To find at which strain along [0001] under uniaxial stress the density of GePb3C2 (P3m1) comes to 8.842 g/cm³, within 0.006 g/cm³, we ran calculations with PBEsol in GPAW 26.7.0. The available settings are limited to 0, +1.5, +3 and +4.5 %, and no runs are possible between or beyond them.

At 0 %, the first calculation gives 8.918 g/cm³. So far the result is too high. It is known that stretching a crystal usually lowers its density, and this points to +1.5 % as the next setting. That run gives 8.875 g/cm³. The straight line through the last two points crosses the target at about +2.7 %. Running at +3 %, the closest available setting, gives 8.845 g/cm³. At +3 %, the result is 8.845 g/cm³, which meets the target. The search took three runs.